# Adjusting pressure to reach a target lattice parameter a in Al2GaInO6 (R3)

At which pressure does the lattice parameter a of Al2GaInO6 (R3) reach 5.040 Å, within 0.002 Å? We answer this with calculations using PBE in VASP 6.6.1. Runs can be done at 0, 2, 4 and 6 GPa, and at no other setting.

We start at 0 GPa. The result is 5.083 Å. The next run uses 4 GPa and gives 5.054 Å. This choice follows from two facts: the value so far is too high, and pressure usually shortens the lattice parameters. A straight line through the last two runs reaches the target at about 5.9 GPa. The nearest available setting is 6 GPa, and it gives 5.040 Å. The value is close enough to the target of 5.040 Å, so no further run is needed.

Here are all the runs from the steps above, in the order in which they were made.

\begin{tabular}{lr}
\hline
pressure (GPa) & a (Å) \\
\hline
0 & 5.083 \\
4 & 5.054 \\
6 & 5.040 \\
\hline
\end{tabular}